To find which of 10 crystals of space group R32 reaches a volume per atom of 14.33 Å³ within 0.20 Å³, candidates are calculated in turn with HSE06 in the unnamed plane-wave code. The mean atomic mass is already known for each candidate and is listed in the following table.

| candidate | mean atomic mass (u) |
|---|---|
| Cu5Sn | 72.74 |
| Au5Sn | 183.93 |
| Ag5Sn | 109.68 |
| InCu5 | 72.09 |
| Al2Ru3Mo3 | 80.63 |
| Pd3Se2 | 95.44 |
| TiAl5 | 30.46 |
| Al5W | 53.12 |
| LaYGa2O6 | 46.33 |
| InAu6Bi5 | 195.13 |

Previous work on crystals of space group R32 indicates that a higher mean atomic mass usually accompanies a larger volume per atom. This relation helps decide which candidate to try next.

The first calculation, for Ag5Sn, yields a volume per atom of 18.59 Å³.

The result lies above the target, so the next choice is LaYGa2O6, with a lower mean atomic mass of 46.33 u. This gives 11.36 Å³.

A straight line through the last two results puts the target at a mean atomic mass of about 72.35 u. Of the crystals left, InCu5 comes nearest (72.09 u), and it gives 13.56 Å³.

Joining the last two results with a straight line points to a mean atomic mass of about 81.11 u. Among those still untried, Al2Ru3Mo3 (80.63 u) is nearest, and its result is 14.24 Å³.

The result falls within the tolerance, so this crystal is the one sought, found after four runs.